Runs with PBE+D3(BJ) in GPAW are used to find the biaxial strain in the (0001) plane at which the density of WSeS (P-6m2) equals 9.146 g/cm³ within 0.020 g/cm³. Calculations are available only at the following settings: -2.4, -1.6, -0.8 and 0 %.

The first run, at −1.6 %, gives 9.029 g/cm³. The value so far is too low. Since stretching a crystal usually lowers its density, the next run moves to −2.4 %, which gives 9.151 g/cm³. Here the result meets the tolerance, and the search ends. Between the runs, an interpolation places 9.146 g/cm³ at about −2.367 %.